Which of the single layers that contain fluorine reaches a target effective electron mass

Which of 8 single layers that contain fluorine has an effective electron mass of 0.55 mₑ, within 0.02 mₑ? We calculate the effective electron mass candidate by candidate with PBEsol in VASP 6.6.1. Earlier calculations give the minimum direct gap for every candidate, as the following table shows.

```
candidate  minimum direct gap (eV)
ZnCdF4                         3.9
SrBiS2F                        0.8
GePH6F                         4.5
SrBiO2F                        1.4
SiPH6F                         5.2
SrBiTe2F                       0.9
PH6CF                          4.5
SrBiSe2F                       0.7
```

Earlier results for single layers that contain fluorine show that those with a larger minimum direct gap mostly have a larger effective electron mass. This guides the choice of the next candidate.

The search opens with SrBiSe2F. Its effective electron mass is 0.11 mₑ.

Since the result is too low, we go to a larger minimum direct gap: ZnCdF4, at 3.9 eV, gives 0.56 mₑ.

That is within the tolerance, so the search has found its crystal.